We sought the strain along [001] under uniaxial stress at which KF (rock salt) had a band gap of 6.197 eV, within 0.006 eV, and answered the question with PBE+D3(BJ) in the unnamed plane-wave code. Only the settings -2, -1, 0, +1 and +2 % were open to calculation.

The first run, at 0 %, gave 6.172 eV. As the result lay below the target and the direction was not yet known, a second run was made at -2 %. This gave 6.215 eV. A linear estimate from the last two runs placed the target near -1.2 %. The run was made at the nearest available setting, -1 %, and gave 6.195 eV. This result met the target of 6.197 eV within the tolerance, which ended the search after three runs.